For Al6As5P (Pm), we search for the share of As replaced by Sb that yields a lattice parameter b of 4.2920 Å, allowing a deviation of 0.0100 Å. Each trial is a calculation with PET-OMat-S in UPET. A run is possible at each of 0, 40, 60, 80 and 100 %, and these are the only settings we can use.

The search opens with a run at 100 %, and the result is 4.3185 Å.

The first run already used a setting at one end of the available range, and its value came out too high. Only settings on one side of it are therefore left to try, so the search moves on to 80 %, which gives 4.2568 Å.

Between the neighbouring settings 80 % and 100 % the result passes the target of 4.2920 Å, but neither of them lands within the tolerance. The search therefore stops here, with 100 % as the closest setting at 4.3185 Å. Drawing a straight line between the two results, one would expect to hit the target at about 91 %.